# Looking through crystals that contain antimony for the right formation energy

Among 9 crystals that contain antimony, we are looking for a formation energy of -0.503 eV/atom, within 0.060 eV/atom, calculating one candidate after another with PBE in GPAW 26.7.0. Below is the mean atomic mass for every candidate, known before the search starts.

| candidate | structure | mean atomic mass (u) |
|---|---|---|
| ZnInNiSb | P3m1 | 90.2 |
| Al5Sb2As3 | C2 | 60.3 |
| AlGaInSb3 | Pmn2_1 | 96.1 |
| Ba2AlSb | Amm2 | 105.9 |
| SrCu2Sb2 | P-4m2 | 91.6 |
| In4Bi3Sb | Pmma | 151.0 |
| Sr2Zr2Sb3Cl3 | Amm2 | 82.9 |
| Y4Sb2S3 | P-6m2 | 77.3 |
| Ta3SbO10 | Pmm2 | 58.9 |

In earlier results for crystals that contain antimony, those with a higher mean atomic mass have tended to show a higher formation energy, and we use that to choose the next candidate.

First up is Sr2Zr2Sb3Cl3, with a formation energy of -1.168 eV/atom. The result is below the target, so the next pick has a higher mean atomic mass. That is Ba2AlSb, with 105.9 u, and it gives -0.618 eV/atom. Since we fell short, the next candidate is In4Bi3Sb, whose mean atomic mass is higher at 151.0 u. It comes out at 0.002 eV/atom. We are stopping the search at this point. Based on what we have computed and on the rule we followed, the wanted mean atomic mass lies somewhere between 105.9 u and 151.0 u. None of the candidates still untried sits in that interval. For the record, Ba2AlSb's value of -0.618 eV/atom was the closest we got.